Density of CdS (wurtzite) as a function of strain along [11-20] under uniaxial stress

The strain along [11-20] under uniaxial stress at which CdS (wurtzite) has a density of 4.75 g/cm³ (tolerance 0.01 g/cm³) is determined from a series of Stillinger-Weber calculations with LAMMPS. Calculations are available only at 0, +1, +2 and +3 %.

An initial calculation at +1 % gives 4.80 g/cm³.

It is known that stretching a crystal usually lowers its density. As the value so far is too high, the search continued with +3 %. The result was 4.75 g/cm³. The deviation from the target 4.75 g/cm³ is within the tolerance, so the search stops here.